**Dependence of the Fermi velocity of MgGaAgPt (F-43m) on pressure**

For MgGaAgPt (F-43m), the pressure is sought at which the Fermi velocity equals 10.53 ×10⁵ m/s, with a tolerance of 0.02 ×10⁵ m/s. The values are obtained from calculations with PBEsol in Quantum ESPRESSO. Results can be obtained at 0, 2, 4 and 8 GPa, and at no other settings.

A first calculation is carried out at 0 GPa and returns 10.38 ×10⁵ m/s. At the limit of the range the value obtained was lower than required. The search therefore moves inward to 2 GPa, for which the calculation gives 10.52 ×10⁵ m/s. This value lies within the tolerance, and the search concludes.